Our task is to find the biaxial strain in the (10-10) plane at which Te (P3_221) has an in-plane stress of 1.358 GPa, within 0.100 GPa. We shall do this by running PBE+D3(BJ) calculations in GPAW 26.7.0. You cannot pick any setting you like, though. A run can be carried out at -2, -1, +1 and +2 % only.

The first run, at +1 %, gives 0.686 GPa.

At the moment the value is too low. It helps to recall that more stretching needs more tensile stress. Following this, we choose +2 %, and the result is 1.337 GPa.

This is near enough to 1.358 GPa, so we stop after two runs.